The question here is which biaxial strain in the (001) plane brings the density of Si4Ge5Sn (I-4m2) to 4.43 g/cm³, within 0.01 g/cm³. I ran PBE in VASP 6.6.1 to find it. The available runs cover -3.6, -2.4, -1.2 and 0 % and nothing in between.

Starting at 0 %, I obtain 4.23 g/cm³. At this point the value was too low, and it is known that stretching a crystal usually lowers its density. Following that, I tried -2.4 %, which gave 4.36 g/cm³. Drawing a straight line through the last two results puts the target at about -3.7 %. At -3.6 %, the nearest setting I can use, the result is 4.43 g/cm³. This lies close enough to the target of 4.43 g/cm³, and I stopped after three runs.

Each run discussed in this entry appears in the following table, in the order it was made.

```
strain (%),density (g/cm³)
0,4.23
-2.4,4.36
-3.6,4.43
```